# Adjusting biaxial strain in the (010) plane to reach a target volume per atom in CuSe2O5 (C2/c)

To find the biaxial strain in the (010) plane that gives CuSe2O5 (C2/c) a volume per atom of 13.570 Å³ (within 0.020 Å³), we ran a series of rev-vdW-DF2 calculations in VASP. For this question, the choice is limited to -1.5, -0.75, 0, +0.75 and +1.5 %, since those are the only settings at which runs are possible.

Run 1 is at -0.75 % and yields 13.689 Å³.

At this point the result is too high. It is known that stretching a crystal usually gives it more volume. Following that, the next run uses -1.5 %, and the value there is 13.569 Å³. That meets the target within the tolerance, which ends the search after two runs.